**Search over biaxial strain in its plane for a target ionisation energy of SnSe (single layer)**

At which biaxial strain in its plane does the ionisation energy of SnSe (single layer) come to 4.99 eV? The tolerance is 0.02 eV. Runs are done with r2SCAN in VASP. The available settings are 0, +1.2, +2.4 and +4.8 %. No others can be run.

The first run is at 0 %. It gives 4.73 eV.

An extreme setting was used for the first run. The value it gave was too low. The search can only move one way from there. +2.4 % came next. It gave 5.00 eV. This is close enough. The search is complete after two runs.